At which pressure does the volume per atom of GaAs (zinc blende) reach 22.38 Å³, to within 0.04 Å³? Calculations with PBEsol in ABINIT 10.8.3 can answer that. The search is confined to 0, 1, 2 and 3 GPa, as these are the only settings at which runs can be made.

The search opens at 0 GPa, with a result of 22.68 Å³. The result so far is too high, and physics points the way: pressure lowers the volume per atom. Moving accordingly to 2 GPa gives 22.07 Å³.

Going by a straight line through the last two runs, the target should be near 1.0 GPa. The nearest setting, 1 GPa, produces 22.36 Å³. This lands close enough to the target of 22.38 Å³, and the search stops there.